For Sc5InN6 (P2/m), the biaxial strain in the (001) plane is to be found at which the minimum direct gap comes to 1.50 eV, with a tolerance of 0.01 eV. The runs are done with HSE06 in the unnamed code. The calculations were done on structures that had previously been relaxed with PBEsol. Only the settings 0, +0.8, +1.6 and +2.4 % can be used for the runs.

The search is started at 0 %, where 1.56 eV results.

Too high a value was returned by the first run, made at an extreme setting. This left settings on a single side, of which +0.8 % was taken next. It gave 1.53 eV.

Linear estimation from the last two runs points to about +1.60 %, so +1.6 % is used as the nearest setting. This yields 1.50 eV.

The target of 1.50 eV is reached within the tolerance. No further settings were tried.